The pressure at which GaInN2 (P3m1) attains a specified band gap

This brief records a search for the pressure that brings the band gap of GaInN2 (P3m1) to 0.38 eV, to within 0.01 eV, using PBE as implemented in VASP. Calculations are available only at the following settings: 0, 2, 4, 6 and 8 GPa.

A first calculation is made at 6 GPa, with the result 0.34 eV. The value falls short of the target, and one run alone does not indicate the direction of change. A second run at 4 GPa yields 0.30 eV.

On a linear estimate from the last two runs, about 8.0 GPa is required. The run at 8 GPa, closest to this, gives 0.38 eV. With this result inside the tolerance, the search stops.